# Target density for SrZrAl2O6 (Imm2): scan of pressure

Calculations with rigid-ion Morse in LAMMPS 22 Jul 2025 determine the pressure that brings the density of SrZrAl2O6 (Imm2) to 5.24 g/cm³ within 0.01 g/cm³. Calculations can be run at 0, 1.5, 3 and 6 GPa and at no other settings.

At 0 GPa the value is 5.19 g/cm³.

The result is too low, and pressure raises the density. The search therefore continues with 3 GPa, giving 5.28 g/cm³.

A straight line through the last two results points to about 1.7 GPa. The nearest setting, 1.5 GPa, gives 5.23 g/cm³.

That matches 5.24 g/cm³ within tolerance, and the search stops here, after three runs.